**Finding a specified formation energy among crystals of space group Pm that contain sulfur**

Aim of this experiment: find, among 9 crystals of space group Pm that contain sulfur, one with a formation energy of −1.3827 eV/atom (tolerance 0.0300 eV/atom). Method: PBE+D3(BJ) in VASP, one candidate after the other. The table below lists the mean nearest-neighbour distance of each candidate, known from earlier calculations.

```
candidate,mean nearest-neighbour distance (Å)
Bi2Sb2TeSe3S2,2.817
ZrHfS6,2.335
GeSnSe2S2,2.528
TiW3Se6S2,2.468
Bi2SbAsS4I4,2.712
NbW3Te4Se2S2,2.549
Bi2Sb2Te5S,2.952
HfMoS4,2.442
NbMo3Se2S6,2.429
```

To guide the choice, we rely on a trend seen in earlier results for crystals of space group Pm that contain sulfur: where the mean nearest-neighbour distance is larger, the formation energy is mostly higher as well. We begin with TiW3Se6S2. Result: −0.7264 eV/atom. That is too high, so a crystal with a smaller mean nearest-neighbour distance is next: ZrHfS6, with a mean nearest-neighbour distance of 2.335 Å. It gives −1.3752 eV/atom. This value matches the target of −1.3827 eV/atom, so the crystal is the one sought, and we stop here.